**Screening crystals that contain antimony for a target bulk modulus**

Among 11 crystals that contain antimony, a crystal is sought whose bulk modulus equals 67 GPa to within 1 GPa. Candidates are calculated one after the other with MACE-MPA-0 in MACE. The table below gives, for each candidate, the mean nearest-neighbour distance from earlier calculations.

```
candidate	structure	mean nearest-neighbour distance (Å)
AlGaInSb2As	Cm	2.60
Ga8Sb3As3P2	P3m1	2.50
InBiSbAs	R3m	2.98
AlGa7Sb3As5	Cm	2.52
AlGa7Sb2P6	Pm	2.42
ScNbGa2Sb2	Amm2	2.81
In3SbAs2	Cmc2_1	2.71
GaIn2Tl2Sb5	Imm2	2.81
In3SbN2	I-4m2	2.32
InAlSb2	P-4m2	2.74
Al8Sb4As3P	C2	2.50
```

In earlier results for crystals that contain antimony, the mean nearest-neighbour distance and the bulk modulus mostly move in opposite directions: a larger mean nearest-neighbour distance goes with a lower bulk modulus. This is used to select candidates.

For In3SbAs2, the first candidate, the calculated bulk modulus is 46 GPa. As the value falls short of the target, the next candidate is chosen with a smaller mean nearest-neighbour distance. This is Ga8Sb3As3P2 (2.50 Å), which yields 57 GPa. This is too low, so a crystal with a smaller mean nearest-neighbour distance is taken next: In3SbN2, whose mean nearest-neighbour distance is 2.32 Å. It gives 67 GPa. Having reached the target after three runs, the search ends with this crystal.